**Which strain along [110] under uniaxial stress sets the volume per atom of SiGe (zinc blende) to a given value**

Question: at what strain along [110] under uniaxial stress does the volume per atom of SiGe (zinc blende) reach 21.26 Å³, within 0.01 Å³? I answered this with PBEsol calculations in Quantum ESPRESSO. There are no runs outside -0.5, 0, +0.5 and +1 %, so intermediate settings cannot be checked.

A first run at 0 % yields 21.24 Å³. The last value is too low, and stretching a crystal usually gives it more volume. The next setting is therefore +0.5 %, with a result of 21.30 Å³. Between 0 % and +0.5 % there is no other available setting, and the target, 21.26 Å³, lies between their results without either one being within the tolerance. 0 % comes closest with 21.24 Å³. Interpolating linearly gives roughly +0.17 % for the target.